The aim was a Poisson's ratio of 0.368 for AgInTe2 (I-42d), with a tolerance of 0.002, reached by varying the share of Te replaced by Se. All runs were done in VASP 6.6.1 at the r2SCAN level. Runs were available for 0, 25, 50, 75 and 100 %, and only for these.

The first run, at 0 %, gave 0.346. The value from the first run was too low. That run had used an extreme setting, so all remaining settings lay on one side of it, and 50 % came next, giving 0.362.

The straight line through the last two points crossed the target at about 69 %. At 75 %, the nearest setting, the result was 0.369. The result lay within the tolerance of the target, so no further runs were made.